**Adjustment of pressure to set the Young's modulus of OsO2 (rutile)**

For OsO2 (rutile), the pressure is adjusted until the calculated Young's modulus lies within 2.00 GPa of 217.96 GPa. All runs use PET-OMAD-S in UPET. The set of permitted settings is restricted to 0, 2.5, 5 and 7.5 GPa.

Run 1: at 0 GPa, result 227.53 GPa. With 5 GPa, the next run gives 212.74 GPa. This setting was chosen because the first run, made at the outermost available setting, gave a value above the target, which leaves settings on one side only. The linear estimate based on the last two runs is 3.2 GPa. At 2.5 GPa, the nearest setting available, the result is 221.02 GPa. Settings 2.5 GPa and 5 GPa are adjacent, and the target 217.96 GPa falls between their results. Neither lies within the tolerance. Closest setting: 2.5 GPa, with 221.02 GPa. Estimated setting for the target, by linear interpolation: about 3.4 GPa.

The following table lists each run described above, in the order performed.

```
pressure (GPa)	Young's modulus (GPa)
0	227.53
5	212.74
2.5	221.02
```